### The biaxial strain in the (100) plane that gives SnO2 (rutile) a chosen volume per atom

The task is to find a biaxial strain in the (100) plane for SnO2 (rutile). At that biaxial strain in the (100) plane, the volume per atom should be 12.048 Å³, within 0.020 Å³. Calculations with PBEsol in VASP 6.6.1 answer this. The settings at which a calculation may be performed are restricted to -3.6, -2.4, -1.2 and 0 %.

The first result is 12.115 Å³. It comes from the run at -1.2 %. So far the result was too high. It is known that stretching a crystal usually gives it more volume. That pointed to -3.6 % as the next setting. The run gave 11.880 Å³. A linear estimate from the last two runs points to about -1.9 %. The run at -2.4 % is the nearest possible. Its value is 12.003 Å³. Between -2.4 % and -1.2 % there is no other setting. The target, 12.048 Å³, falls between their results. Neither is close enough. The best result is 12.003 Å³, from -2.4 %. Interpolating linearly gives an estimate of about -1.9 %.

The table below lists every run. The runs appear in the order in which they were made.

```
strain (%),volume per atom (Å³)
-1.2,12.115
-3.6,11.880
-2.4,12.003
```